Finding the biaxial strain in the (001) plane that gives AlGaWO6 (P-42_1m) a set band gap

We want the biaxial strain in the (001) plane at which the band gap of AlGaWO6 (P-42_1m) reaches 1.296 eV, within 0.007 eV. PBE calculations in VASP 6.6.1 answer this. The runs exist for -1, -0.5, 0, +0.5 and +1 %, and for no other settings.

Run one uses 0 % and yields 1.325 eV. The result lies too high. A single run cannot show the trend. We test +0.5 % and get 1.359 eV.

Fit a straight line to the last two points. It predicts the target at about −0.43 %. At −0.5 %, the nearest setting, we obtain 1.291 eV. Target met: −0.5 % yields 1.291 eV. This takes three runs.